## Matching a wanted longitudinal speed of sound within a set of crystals that contain aluminium

Using PET-OMat-S+D3(BJ) in UPET 0.3.1, we calculate the longitudinal speed of sound of 8 crystals that contain aluminium one by one until a value of 4.068 km/s, within 0.090 km/s, turns up.

For each candidate, the volume per atom from earlier calculations is listed here.

```
candidate,structure,volume per atom (Å³)
InAlSb2,P3m1,31.99
Al3SbAs2,P3m1,24.81
AlGaIn2Sb3As,Amm2,30.16
Al2Ga5InP8,Cm,20.85
Al2Ga5InAs8,Cm,23.56
Al7Sb3As3P,P1,24.85
Al2GaSbP2,I-4m2,22.93
AlGa2BN4,P-42m,9.64
```

The choice is guided by earlier results for crystals that contain aluminium, where a larger volume per atom mostly went along with a lower longitudinal speed of sound.

1. Candidate one: InAlSb2. Result: 3.811 km/s.
2. Because the result is too low, AlGaIn2Sb3As is calculated next. Its volume per atom of 30.16 Å³ is smaller, and it yields 3.929 km/s.
3. The result is below the target, which points to a crystal with a smaller volume per atom. For Al7Sb3As3P, with a volume per atom of 24.85 Å³, the value obtained is 5.424 km/s.

The search ends here without a match. Going by the results so far and the rule that guided the search, the crystal we want should have a volume per atom between 24.85 Å³ and 30.16 Å³, but none of the untried candidates falls in that range. The closest result came from AlGaIn2Sb3As, at 3.929 km/s.